Our goal is a crystal with a maximum gap near the Fermi level of 2.21 eV, within 0.08 eV, among 12 carbon-doped crystals that contain nitrogen. With r2SCAN in VASP 6.6.1, we calculate one candidate at a time until we find one. For every candidate the distance to the site's neighbours is known from earlier calculations, and the table below summarises these values.

```
candidate,crystal structure,defect,mean distance to neighbours (Å)
YSc2Al2N5,R3m,"C-doped, cell of 40 atoms",2.19
Si2SnN4,Cc,"C-doped, cell of 28 atoms",1.84
Mg3BN3,P4/mmm,"C-doped, cell of 56 atoms",2.18
Al2GaN3,C222,"C-doped, cell of 24 atoms",1.97
Zn4Si3GeN8,P1,"C-doped, cell of 32 atoms",1.83
Mg2SiGeN4,Pc,"C-doped, cell of 32 atoms",2.00
Sr6GaN5,P6_3/mcm,"C-doped, cell of 24 atoms",1.96
InAlN2,Cm,"C-doped, cell of 36 atoms",2.10
Si2GeN4,P2_1/m,"C-doped, cell of 28 atoms",1.81
GaInN2,P3m1,"C-doped, cell of 36 atoms",2.06
ScIn5N6,R3,"C-doped, cell of 24 atoms",2.20
Si3Sn3N8,P-6,"C-doped, cell of 28 atoms",1.84
```

The choice of candidates is guided by earlier results for carbon-doped crystals that contain nitrogen, in which a larger distance to the site's neighbours mostly comes with a smaller maximum gap near the Fermi level.

We start with C-doped ScIn5N6, whose maximum gap near the Fermi level comes out as 0.39 eV. That falls short of the target, so we move to C-doped Al2GaN3, which has a smaller distance to the site's neighbours of 1.97 Å. The calculation gives 3.04 eV. A straight line through the last two results puts the target at a distance to the site's neighbours of about 2.04 Å. Of the candidates left, C-doped GaInN2 is closest, at 2.06 Å. It gives 0.54 eV. A straight line through the last two results puts the target at a distance to the site's neighbours of about 2.00 Å. Nearest remaining: C-doped Mg2SiGeN4 (2.00 Å), which gives 2.23 eV. This matches the target of 2.21 eV, so the search stops after four runs.